### Target density of AlPO4 (P3_121): determination of the required pressure

At which pressure does the density of AlPO4 (P3_121) come to 2.9 g/cm³, within 0.1 g/cm³? This is answered by PBEsol calculations carried out in GPAW 26.7.0. Only 0, 5, 10 and 15 GPa are supported as settings for new runs.

The first run, at 0 GPa, gives 2.6 g/cm³. It is known that pressure raises the density. With the current value too low, 5 GPa was therefore chosen next, and 2.9 g/cm³ was obtained. Since the target is reached within the tolerance, the search is complete.